We look for a crystal among 13 crystals that contain potassium whose band gap is 0.59 eV, to within 0.10 eV. Each candidate is calculated in turn, using MS2 in VASP.

Earlier calculations provide one formation energy per candidate. The table lists these values.

| candidate | structure | formation energy (eV/atom) |
|---|---|---|
| K2NaSb | P6_3mc | -0.383 |
| KLiNb2O6 | R3 | -2.665 |
| K3NaW2O6 | P-3 | -1.774 |
| K5NaSb2 | P3m1 | -0.395 |
| KLiNb2O6 | R32 | -2.626 |
| K2SrNb2O7 | I4/mmm | -2.679 |
| K3NaTe2O6 | P-3 | -1.615 |
| K4Ta3NbS12 | R3m | -1.025 |
| K2SrTa2O7 | I4/mmm | -2.874 |
| KLaZr2O6 | I-42m | -3.378 |
| KNbO3 | cubic perovskite | -2.547 |
| KNaNiF6 | F-43m | -2.236 |
| KNbO3 | P4mm | -2.552 |

Earlier results indicate a rule for crystals that contain potassium. Those with a higher formation energy mostly show a smaller band gap. The search relies on this rule.

We start with K4Ta3NbS12. The calculation gives 0.72 eV.

The result exceeds the target. So we choose K5NaSb2, whose formation energy is higher at -0.395 eV/atom. Its result is 0.66 eV.

This crystal fulfils the target of 0.59 eV. The search is complete.